## Picking a crystal by volume per atom from among crystals that contain palladium

Which of these 14 crystals that contain palladium has a volume per atom of 15.06 Å³? We accept anything within 0.30 Å³ and check candidates one by one with LDA calculations in VASP 6.6.1.

Here is the mean atomic mass of each candidate, known before the search starts.

| candidate | structure | mean atomic mass (u) |
|---|---|---|
| CoPd3Si2Ge2 | Pm | 72 |
| Mg3Pd3P4 | P-43m | 52 |
| LiAl2Pd | Heusler | 42 |
| PdPt3Si4 | Pm | 100 |
| Pd3W3SiGe2 | P-6 | 116 |
| CuPd2Sn | Heusler | 99 |
| AuPdSn4 | P4/mmm | 130 |
| PdPtSiGe | Pm | 101 |
| Fe7Pd | Im-3m | 62 |
| MnFe2Ni8Pd | Pmmm | 62 |
| Ag3Pd2 | P4/mmm | 107 |
| In3Au2Pd2Sn | Amm2 | 134 |
| Pd3Sn | P-6m2 | 109 |
| PdS | P4_2/mmc | 69 |

To choose the next candidate, we lean on earlier results for crystals that contain palladium, which show that those with a higher mean atomic mass mostly have a larger volume per atom.

1. First up is CuPd2Sn, with a volume per atom of 14.75 Å³.
2. As the result falls short of the target, PdPtSiGe, with a higher mean atomic mass of 101 u, is calculated next and gives 15.14 Å³.

That matches the target of 15.06 Å³, and we can stop after two runs.